# A set density of states near the Fermi level sought among films that contain titanium

Calculations with PBEsol in GPAW were run on 11 films that contain titanium, one at a time, to find one whose density of states near the Fermi level reached 0.40 states/eV per atom within 0.02 states/eV per atom. Known from previous calculations, the mean nearest-neighbour distance of the candidates was as follows.

```
candidate,crystal structure,film,mean nearest-neighbour distance (Å)
TiSiGe(010),P2_1/c,4.9 Å,2.48
TiNiSi4(11-20),R-3m,3.6 Å,2.30
TiNbO4(100),I-4m2,3.9 Å,1.86
HfTiSi2Ge2(100),C2,6.5 Å,2.59
TiSi(100),Cmmm,7.3 Å,2.62
TiNbC2(11-20),R-3m,6.2 Å,2.07
TiIrSi2(010),Pmc2_1,9.3 Å,2.39
TiSe(001),Pnma,12.3 Å,2.50
TiNbSi3Ge(100),C2,4.2 Å,2.56
TiNiSi2(001),Pmmn,14.5 Å,2.36
YTiGe(100),P4/nmm,6.0 Å,2.73
```

For films that contain titanium, earlier results showed mean nearest-neighbour distance and density of states near the Fermi level rising together: where the mean nearest-neighbour distance was larger, the density of states near the Fermi level was mostly higher as well. The candidates were chosen accordingly. The search began with TiNbSi3Ge(100). Result: 0.51 states/eV per atom. Above target, so the search went to TiSiGe(010), whose mean nearest-neighbour distance of 2.48 Å is smaller. Result: 0.65 states/eV per atom. The run on TiSiGe(010) did not follow the rule of thumb and took the result away from the target. Other factors besides the mean nearest-neighbour distance were at work. The search went on. Result too high. Moved to a smaller mean nearest-neighbour distance with TiNiSi4(11-20) (2.30 Å): 0.49 states/eV per atom. To bring the value down toward the target, a smaller mean nearest-neighbour distance was tried: TiNbC2(11-20), at 2.07 Å, which gave 0.56 states/eV per atom. TiNbC2(11-20) went the wrong way, against the rule of thumb. The mean nearest-neighbour distance evidently did not decide the result alone. Continued. Since the value was too high, the next candidate needed a smaller mean nearest-neighbour distance. TiNbO4(100), at 1.86 Å, was run and gave 0.39 states/eV per atom. That matched the target of 0.40 states/eV per atom within the tolerance, and the search among crystals stopped here.